**Adjusting the pressure until HfTiPb2O6 (P4mm) has the required volume per atom**

The question is which pressure gives HfTiPb2O6 (P4mm) a volume per atom of 12.23 Å³, to within 0.07 Å³. I answered it with PW91 calculations in SIESTA. Runs are only available at 0, 5, 10, 15 and 20 GPa.

A first run at 15 GPa gives 12.52 Å³. So far the result is too high. Because pressure lowers the volume per atom, the setting moves to 20 GPa, which gives 12.25 Å³. That meets the target of 12.23 Å³ within the tolerance, so no further runs are needed.